We seek, among 13 films that contain carbon, a crystal whose minimum direct gap is 4.123 eV to within 0.100 eV. Each candidate is calculated in turn using r2SCAN in VASP 6.6.1. For each candidate, the mean nearest-neighbour distance from earlier calculations is:

```
candidate       crystal structure    film  mean nearest-neighbour distance (Å)
Cs2PtC2(11-20)              P-3m1   5.8 Å                                 2.14
Si3C(11-20)                  P3m1   6.7 Å                                 1.97
SiC(100)                     Pmma   9.0 Å                                 1.77
CO2(100)                 P4_12_12   4.0 Å                                 1.24
GePb3C2(11-20)               P3m1   5.9 Å                                 2.18
Rb2PdC2(11-20)              P-3m1   8.0 Å                                 2.09
TiSiC2(11-20)                P3m1   8.1 Å                                 1.88
Li2CN2(100)                I4/mmm   7.3 Å                                 1.54
K2PtC2(11-20)               P-3m1   5.1 Å                                 2.01
LiBC(11-20)              P6_3/mmc   6.9 Å                                 1.73
Na2PdC2(11-20)              P-3m1   4.5 Å                                 1.87
CaC2(110)                  I4/mmm  16.2 Å                                 1.70
LaCO(010)                    C2/m   4.0 Å                                 1.90
```

Among films that contain carbon, a larger mean nearest-neighbour distance mostly goes with a smaller minimum direct gap, according to earlier results. The search uses this rule.

The first candidate is LiBC(11-20). Its minimum direct gap comes out as 1.393 eV.

The result is below target, so a smaller mean nearest-neighbour distance is called for. Li2CN2(100) has 1.54 Å and comes out at 4.093 eV.

This is the required crystal. The search took two runs.